## Required strain along [100] under uniaxial stress for a target uniaxial stress in Al2CuRu (Cmme)

The uniaxial stress of Al2CuRu (Cmme) depends on the strain along [100] under uniaxial stress. Target: 6.9 GPa, tolerance 0.7 GPa. Each run is a MACE-MPA-0 calculation in MACE. The run grid is fixed at -2.4, -1.2, +1.2 and +2.4 %. Points between these settings cannot be run.

At −1.2 %, the first calculation gives −3.9 GPa. The last result was too low. The next step follows because more stretching needs more tensile stress. It is +2.4 %, which gives 6.4 GPa. This is within the tolerance. The search ends after two runs.